Locating a target ionisation energy among films that contain arsenic

The search is for a crystal among 13 films that contain arsenic whose ionisation energy is 4.7 eV, within 0.1 eV. Candidates are calculated one at a time with PBEsol in VASP.

Earlier calculations give the mean nearest-neighbour distance of each candidate, as listed below.

| candidate | crystal structure | film | mean nearest-neighbour distance (Å) |
|---|---|---|---|
| In5As2P3(100) | I-4m2 | 8.4 Å | 2.5463 |
| Ga2InSb2As(11-20) | P3m1 | 6.5 Å | 2.5959 |
| Ga3AsPN(010) | Cm | 7.3 Å | 2.0662 |
| AlAs(110) | zinc blende | 4.0 Å | 2.3984 |
| Al2InAsP2(11-20) | P3m1 | 4.0 Å | 2.3575 |
| In5SbAs4(11-20) | R3m | 4.4 Å | 2.6116 |
| ZnCdAsI(11-20) | R3m | 8.9 Å | 2.4890 |
| Al6SbAsP4(010) | Cm | 17.9 Å | 2.3858 |
| Al2GaAsP2(010) | Imm2 | 11.7 Å | 2.3630 |
| Al3In2AsP4(100) | Imm2 | 8.0 Å | 2.3917 |
| Al3InBi3As(010) | Cm | 11.1 Å | 2.6248 |
| GaAs(110) | zinc blende | 4.0 Å | 2.3960 |
| Ga5As4P(100) | Imm2 | 7.9 Å | 2.3949 |

For films that contain arsenic, previous results indicate that the ionisation energy is mostly lower where the mean nearest-neighbour distance is larger. The search uses this to select candidates.

The search starts with Al2InAsP2(11-20), which gives 5.7 eV. This is too high, so a crystal with a larger mean nearest-neighbour distance comes next: Al3InBi3As(010), with a mean nearest-neighbour distance of 2.6248 Å. It gives 4.5 eV. A straight line through the last two results puts the target at a mean nearest-neighbour distance of about 2.5802 Å. Among the crystals left, Ga2InSb2As(11-20) comes nearest, with 2.5959 Å, and it gives 4.7 eV. With this result the search is complete after three runs, and this crystal is the one sought.